The aim here is to find the pressure at which the lattice parameter a of Zr (hcp) reaches 3.2098 Å, within 0.0030 Å. This is done with calculations using PBE in GPAW. Only a fixed set of settings is available for the runs, namely 0, 1.5, 3 and 4.5 GPa.

The first run, at 0 GPa, gives 3.2289 Å.

Because pressure usually shortens the lattice parameters, and the value at this point is too high, it makes sense to move to 1.5 GPa. This run gave 3.2105 Å. The result is within the tolerance, so the search is complete after two runs.